# Searching among crystals that contain sulfur for a chosen band gap

Among 15 crystals that contain sulfur, the aim is to find one with a band gap of 2.1 eV, within 0.1 eV. The band gap is calculated with rVV10 in Quantum ESPRESSO, one candidate at a time. Before these calculations, all structures had been relaxed with r2SCAN.

The candidates and their known mean atomic masses are listed below.

| candidate | structure | mean atomic mass (u) |
|---|---|---|
| Pb4Te3S | C2/m | 155.5 |
| NaYS2 | R-3m | 44.0 |
| Hg4SeS3 | Pm | 122.2 |
| ZnS | wurtzite | 48.7 |
| CuSbS2 | R3m | 62.4 |
| CdAg2HgAs2S6 | P1 | 72.6 |
| Pb8Te6SeS | P-1 | 158.4 |
| Ta2CS | P6_3/mmc | 101.5 |
| Cd3HgTeSeS2 | Amm2 | 101.1 |
| Mg2SeS | Fmmm | 39.9 |
| AuSbS2 | R3m | 95.7 |
| La2SO2 | P-3m1 | 68.4 |
| Na3Y3Se5S | Cm | 63.6 |
| Nb2CS | P6_3/mmc | 57.5 |
| NaGaS2 | I-42d | 39.2 |

Earlier work on crystals that contain sulfur links the mean atomic mass to the band gap inversely. Where the mean atomic mass is higher, the band gap mostly falls. This guides the selection.

For the first candidate, Cd3HgTeSeS2, the band gap is 0.0 eV. The target lies above this value. The next crystal should have a lower mean atomic mass, and NaGaS2, at 39.2 u, is chosen. Its result is 2.5 eV. A straight line through the last two results puts the target at a mean atomic mass of about 49.1 u. Of the remaining candidates, ZnS comes nearest, with 48.7 u. It gives 2.1 eV. It meets the target of 2.1 eV within the tolerance. The search ends after three runs.